Target: a volume per atom of 12.49 Å³ ± 0.05 Å³ for Al2NiRu (P4/mmm). Runs with PBE in SIESTA vary the biaxial strain in the (001) plane until the target is met. Runs are possible only at -3, -1.5, 0, +1.5 and +3 %.

The first run, at 0 %, gives 12.95 Å³. The current result is too high. It is known that stretching a crystal usually gives it more volume. This points to −1.5 %, which gives 12.71 Å³. By a straight line through the two latest runs, the target falls at about −2.9 %. The closest setting, −3 %, yields 12.51 Å³. The result is close enough to the target of 12.49 Å³. The search stops here.